The question addressed was which of 9 films that contain oxygen attains an electron affinity of 4.97 eV, within 0.09 eV. The electron affinity was calculated successively for single candidates, using LDA with VASP 6.6.1. All structures had been relaxed previously, using PBEsol. The band gap of each candidate is known from earlier calculations and is listed below.

| candidate | crystal structure | film | band gap (eV) |
|---|---|---|---|
| SiGeO4(001) | P-42_1m | 16.7 Å | 0.879 |
| Mg3ZnO4(110) | P4/mmm | 10.6 Å | 2.454 |
| Ti3Zn2O8(0001) | R-3m | 14.1 Å | 2.142 |
| AlNO4(100) | P2_1 | 11.6 Å | 1.784 |
| Li2TaNbO6(010) | Amm2 | 13.1 Å | 3.329 |
| MgZnO2(10-10) | R-3m | 5.2 Å | 0.640 |
| TeO2(101) | P4_12_12 | 4.1 Å | 2.128 |
| Cd2SnO4(010) | Pbam | 10.0 Å | 0.662 |
| SiO2(100) | P4_12_12 | 5.0 Å | 5.543 |

Earlier results for films that contain oxygen show that those with a larger band gap mostly have a smaller electron affinity. This is used to guide the choice of candidates. The first candidate was Cd2SnO4(010), for which an electron affinity of 5.63 eV was obtained. The value exceeds the target. Accordingly, AlNO4(100), whose band gap is larger at 1.784 eV, was calculated next and yielded 5.29 eV. Drawing a straight line through the previous two results pointed to a band gap of about 2.840 eV. Among those left, Mg3ZnO4(110) (2.454 eV) was closest. Its result was 2.67 eV. A linear estimate from the last two results indicated a band gap of about 1.866 eV. The nearest remaining candidate, TeO2(101) (2.128 eV), yielded 3.94 eV. The search was stopped after four runs. As follows from the results collected and the rule applied, the wanted crystal should have a band gap between 1.784 eV and 2.128 eV. No candidate in this interval remains to be tried. Of the values obtained, 5.29 eV for AlNO4(100) came closest to 4.97 eV.